Adjusting share of Hf replaced by Ti to reach a set volume per atom for HfSiC2 (R3m)

Calculations with PBE in GPAW 26.7.0 are used to find the share of Hf replaced by Ti at which the volume per atom of HfSiC2 (R3m) equals 13.103 Å³ to within 0.100 Å³. Runs can only be made at the following settings: 0, 33.3, 66.7 and 100 %.

Starting at 66.7 %, the result is 12.351 Å³. Below target. A run at 0 % is added to determine the direction and returns 13.377 Å³. By a linear estimate the target lies at about 18 %. The nearest setting, 33.3 %, is run next and gives 12.853 Å³. No available setting meets the target. Settings 0 % and 33.3 % are adjacent and bracket 13.103 Å³, yet both miss it by more than the tolerance. Closest result: 33.3 %, with 12.853 Å³. A straight line between the two results crosses the target near 17 %.